## Worked example: searching point defects in crystals that contain tin for a given defect formation energy

Among 12 point defects in crystals that contain tin, we search for one with a defect formation energy of 5.5 eV within 0.5 eV, calculating each candidate separately with LDA in VASP.

For each candidate, the outward shift of the neighbours from earlier calculations is listed here.

\begin{tabular}{lrrr}
\hline
candidate & crystal structure & defect & mean outward shift of neighbours (Å) \\
\hline
Cd2SnO4 & spinel & Cd vacancy, cell of 27 atoms & 0.14 \\
HfGeSn2O8 & Cmm2 & Sn vacancy (site 2 of 2), cell of 23 atoms & 0.15 \\
SnSiO4 & P-42\_1m & Si vacancy, cell of 23 atoms & 0.16 \\
Si4SnC5 & R3m & Si-on-Sn antisite, cell of 40 atoms & -0.19 \\
SiSn & P3m1 & Si-on-Sn antisite (next to 4 Sn), cell of 24 atoms & -0.16 \\
Ti4ZnSnN2 & P-6m2 & Zn-on-Sn antisite, cell of 32 atoms & -0.01 \\
ZrSnS4 & Imma & S-on-Sn antisite, cell of 24 atoms & -0.09 \\
Be2SiSnN4 & I-4 & N vacancy, cell of 31 atoms & 0.07 \\
CuSn & NiAs type & Cu vacancy, cell of 31 atoms & -0.07 \\
Ba2TiSnO6 & Fm-3m & O vacancy, cell of 29 atoms & 0.00 \\
TiSnSeS3 & P3m1 & S-on-Sn antisite, cell of 24 atoms & -0.11 \\
Mg2Sn & P-62m & Mg vacancy (next to 6 Mg and 6 Sn), cell of 35 atoms & -0.04 \\
\hline
\end{tabular}

Among point defects in crystals that contain tin, earlier results show that the defect formation energy is mostly higher where the outward shift of the neighbours is larger. This rule guides the search. A first calculation on the Zn-on-Sn antisite in Ti4ZnSnN2 returns -0.5 eV. To bring the value up, the next candidate has a larger outward shift of the neighbours: the Cd vacancy in Cd2SnO4 (0.14 Å). It returns 5.4 eV. That result matches the target of 5.5 eV, and the search stops after two runs.